**Searching crystals of four elements for a target minimum direct gap**

This page records a search among 11 crystals of four elements for a minimum direct gap of 1.340 eV (tolerance 0.080 eV). Calculations were done one by one with BLYP in SIESTA 5.4.2. The table below gives the formation energy of each candidate, taken from earlier calculations.

<table>
<tr><th>candidate</th><th>structure</th><th>formation energy (eV/atom)</th></tr>
<tr><td>ScGa2BiO6</td><td>R3</td><td>-2.02</td></tr>
<tr><td>ScAl2GaN4</td><td>Pm</td><td>-1.45</td></tr>
<tr><td>ScTaPd2Sn2</td><td>R3m</td><td>-0.48</td></tr>
<tr><td>ScTaPd2Si2</td><td>R3m</td><td>-0.55</td></tr>
<tr><td>HfTi2Pb3O9</td><td>Cmmm</td><td>-2.54</td></tr>
<tr><td>ZrTiPb2O6</td><td>R3m</td><td>-2.64</td></tr>
<tr><td>ZrHfPb2O6</td><td>P4mm</td><td>-2.76</td></tr>
<tr><td>ZnPbSeS</td><td>R3m</td><td>-0.71</td></tr>
<tr><td>NaLiNb2O6</td><td>R3</td><td>-2.81</td></tr>
<tr><td>ScTaPd2Ge2</td><td>R3m</td><td>-0.54</td></tr>
<tr><td>ScTaPd2Pb2</td><td>R3m</td><td>-0.27</td></tr>
</table>

Among crystals of four elements, a higher formation energy has mostly gone with a smaller minimum direct gap in earlier results, so I let that guide which candidate to try.

The first candidate is ScTaPd2Ge2, and its minimum direct gap comes out as 1.169 eV.

That is too low, so next is a crystal with a lower formation energy: ZnPbSeS, with -0.71 eV/atom. It gives 1.365 eV.

This crystal fits the target within the tolerance, and I stopped the search after two runs.